**Locating a target density among crystals of space group Pmmm**

To find a crystal among 9 crystals of space group Pmmm whose density is 12.81 g/cm³, within 0.20 g/cm³, we run PET-OMat-S calculations in UPET for one candidate at a time. The following table gives the known mean atomic mass for every candidate.

```
candidate	mean atomic mass (u)
TaVO4	49.3
Mn2AlAu	83.5
MnZnPd2	83.3
GaCu2Ag3Pd2	91.7
AlCo2Rh	61.9
Ta2NbCr3C6	56.9
Hf2RuWN4	87.2
CoNi8Pt3	92.8
ZrTi2WSi4	60.4
```

In earlier results for crystals of space group Pmmm, the mean atomic mass and the density mostly rise together, those with a higher mean atomic mass having a higher density. We follow this trend in choosing.

For GaCu2Ag3Pd2, the first candidate, the result is 9.94 g/cm³. That falls short, so a crystal with a higher mean atomic mass is next. For CoNi8Pt3, with a mean atomic mass of 92.8 u, we find 12.72 g/cm³. This is the crystal we wanted, and the search ended after two runs.